### Finding the pressure that gives Ga2O3 (R-3c) a chosen volume per atom

Here the task is to find the pressure that brings the volume per atom of Ga2O3 (R-3c) to 10.314 Å³, with a tolerance of 0.020 Å³. The runs are done with GFN1-xTB in tblite 0.8.0. I can only run the calculation at 0, 1.5, 3 and 6 GPa, so I will restrict the search to these settings.

My first calculation is at 0 GPa. It gives 10.421 Å³. The current result is too high. I use the fact that pressure lowers the volume per atom, so 3 GPa is the natural next step. It gives 10.205 Å³. A linear estimate based on the last two runs points to about 1.5 GPa. At 1.5 GPa, the nearest available setting, the result is 10.309 Å³. That is within the tolerance, so I stop here.